Searching crystals that contain gallium for a target formation energy

Among 12 crystals that contain gallium, one with a formation energy of −2.08 eV/atom, within 0.06 eV/atom, was searched for by calculating candidates one by one with r2SCAN+D3(BJ)-ATM in the unnamed code. Below, the candidates are listed together with their volume per atom, taken from earlier calculations.

| candidate | volume per atom (Å³) |
|---|---|
| Ga2SiGeO7 (Cm) | 10.927 |
| GaIn3O6 (R-3) | 11.864 |
| Al2GaIn2As5 (R3m) | 24.741 |
| GaCuSe2 (I-42d) | 21.549 |
| Ga7AsP6 (Cm) | 20.369 |
| GaCuS2 (I-42d) | 18.383 |
| GaS (R-3m) | 21.745 |
| AlGa2As2P (P3m1) | 21.723 |
| Sc3Al3Ga3In2BN12 (P3) | 11.823 |
| GaCuO2 (P3m1) | 11.811 |
| GaI3O9 (P6_3) | 14.495 |
| GaIn4P5 (R3m) | 24.393 |

The choice of the next candidate was based on earlier results for crystals that contain gallium, in which a larger volume per atom mostly accompanies a higher formation energy.

The first candidate, GaCuS2, gives a formation energy of −0.77 eV/atom.

Being too high, the value calls for a smaller volume per atom. For Ga2SiGeO7, with 10.927 Å³, the result is −2.24 eV/atom.

From the last two results, a straight line meets the target at a volume per atom of roughly 11.739 Å³. Among those left, GaCuO2 is nearest with 11.811 Å³, and its result is −1.17 eV/atom.

With the results in hand and the search rule applied, the wanted crystal is expected to have a volume per atom between 10.927 Å³ and 11.811 Å³. Among the candidates not yet tried, none lies in that range, and the search therefore ends here. The closest value was found for Ga2SiGeO7, namely −2.24 eV/atom.